## Screening of crystals that contain hafnium for a wanted mean nearest-neighbour distance

To identify which of 10 crystals that contain hafnium reaches a mean nearest-neighbour distance of 1.99 Å, within 0.03 Å, the candidates are calculated in turn with rev-vdW-DF2 in VASP.

Each candidate is listed below with its mean atomic mass, known in advance.

```
candidate           mean atomic mass (u)
HfNbTe3S (P3m1)                      114
HfPt2SnS8 (P2/m)                      79
Hf2PtTe2Se4 (P3m1)                   125
Hf3Si3Ge2C4 (P3m1)                    68
HfO2 (I4/m)                           70
ZrHfS4 (P2/m)                         66
Hf2TiSe4S2 (P-3m1)                    87
HfSi5SnC5 (P3m1)                      41
HfTaSe3S (P3m1)                      105
HfWTe3S (P3m1)                       130
```

Earlier results for crystals that contain hafnium show that a higher mean atomic mass mostly goes with a larger mean nearest-neighbour distance. This is used to guide the choice.

1. As the first candidate, Hf3Si3Ge2C4 is calculated, and its mean nearest-neighbour distance comes out as 2.09 Å.
2. The value lies above the target. The next candidate, ZrHfS4, has a lower mean atomic mass (66 u) and yields 2.55 Å.
3. The result for ZrHfS4 moved away from the target, against the rule of thumb, so the mean atomic mass is not all that counts. The search is continued. Since the target has been exceeded, HfSi5SnC5 is chosen for its lower mean atomic mass of 41 u, and it gives 2.00 Å.

The target is met by this crystal, so no further candidates are examined.